# A search among crystals that contain hafnium for a wanted value of elastic constant C12

The question is which of 14 crystals that contain hafnium has an elastic constant C12 of 45 GPa, within 5 GPa. The elastic constant C12 was calculated for one candidate at a time, with MACE-MPA-0 in MACE 0.3.16.

Earlier calculations provide the volume per atom for every candidate, as shown in the following table.

| candidate | structure | volume per atom (Å³) |
|---|---|---|
| Hf4Cr2BN | P-3m1 | 15.84 |
| HfSn3Te8 | R-3m | 34.77 |
| HfWSi | I4mm | 16.47 |
| Zr2HfN3 | I4/mmm | 12.06 |
| Hf2SiSnO8 | I-4m2 | 12.28 |
| Hf2MoSi6 | I4/mmm | 14.91 |
| HfTaGaCo3 | P-6m2 | 13.59 |
| MgHf2ZnO6 | R3 | 11.85 |
| HfTaAl4C5 | R3m | 11.64 |
| Ba2CaHf3O9 | P4/mmm | 14.50 |
| Hf5MoC4 | P-3m1 | 14.73 |
| SrHfNi2Sb2 | R3m | 22.65 |
| MgHfO3 | R3m | 14.13 |
| Hf2VRh | P4/mmm | 17.70 |

For crystals that contain hafnium, previous results indicate that the volume per atom and the elastic constant C12 tend to move in opposite directions: where the volume per atom is larger, the elastic constant C12 is mostly lower. This informs the order of candidates.

1. Starting with Hf2SiSnO8, the result is 109 GPa.
2. The value is too high. Moving to a larger volume per atom, the next candidate was Hf2VRh, with 17.70 Å³, and it gave 102 GPa.
3. Since the result is above the target, I chose a crystal with a larger volume per atom, namely SrHfNi2Sb2 (22.65 Å³), which gave 48 GPa.

This crystal is therefore the one that was sought.